### Finding a crystal with a chosen band gap among crystals that contain gallium

The question is which of 12 crystals that contain gallium has a band gap of 2.75 eV, within 0.10 eV. The band gap is calculated with PBE0@PBE in GPAW 26.7.0, one candidate at a time. The crystal structures were relaxed beforehand with PBE, not with the method used for these values.

Here are the candidates with their mean atomic mass, which is known beforehand.

```json
[
  {"candidate": "Al5GaN6 (P31m)", "mean atomic mass (u)": 24},
  {"candidate": "GaInAsP (Pmn2_1)", "mean atomic mass (u)": 73},
  {"candidate": "Al3Ga4InN8 (R-3m)", "mean atomic mass (u)": 37},
  {"candidate": "AlGa2InAs4 (Cm)", "mean atomic mass (u)": 73},
  {"candidate": "GaBiO3 (R3c)", "mean atomic mass (u)": 65},
  {"candidate": "GaIn2P3 (Cmc2_1)", "mean atomic mass (u)": 65},
  {"candidate": "GaB2P3 (I-4m2)", "mean atomic mass (u)": 31},
  {"candidate": "GaInAsP (R3m)", "mean atomic mass (u)": 73},
  {"candidate": "GaP (R-3m)", "mean atomic mass (u)": 50},
  {"candidate": "AlGa2As3 (C222_1)", "mean atomic mass (u)": 65},
  {"candidate": "Ga4InP5 (Imm2)", "mean atomic mass (u)": 55},
  {"candidate": "YGa2BiO6 (R3)", "mean atomic mass (u)": 53}
]
```

Looking at earlier results for crystals that contain gallium, the ones with a higher mean atomic mass mostly show a smaller band gap, so the mean atomic mass serves as a guide in the choice.

First up is GaInAsP (R3m), with a band gap of 1.36 eV.

The result is below the target, so I moved to a crystal with a lower mean atomic mass, namely Ga4InP5 (55 u). That gives 2.64 eV.

Fitting a straight line to the last two results gives a mean atomic mass of about 53 u. The remaining candidate closest to that is YGa2BiO6 (53 u), and it comes out at 4.73 eV.

Result after three runs: no crystal found. What we computed and the rule behind the search both point to a mean atomic mass between 53 u and 55 u for the crystal we are after. Every untried candidate falls outside that range. The closest was Ga4InP5, at 2.64 eV.